The question here is which strain along [100] under uniaxial stress brings the volume per atom of Ni2AgAu (Pmm2) to 13.719 Å³ within 0.007 Å³, and we address it with PBEsol in VASP 6.6.1. Runs were possible at -3, -2, -1 and 0 % and at no other settings, which limits the question to these points.

The search opens with a run at 0 %, which gives 13.807 Å³. The value so far was too high. Because stretching a crystal usually gives it more volume, the next run used -2 %, which gave 13.718 Å³. This meets the target of 13.719 Å³ within the tolerance, and the search stops. By interpolation between the runs, the setting for exactly 13.719 Å³ is about -1.98 %.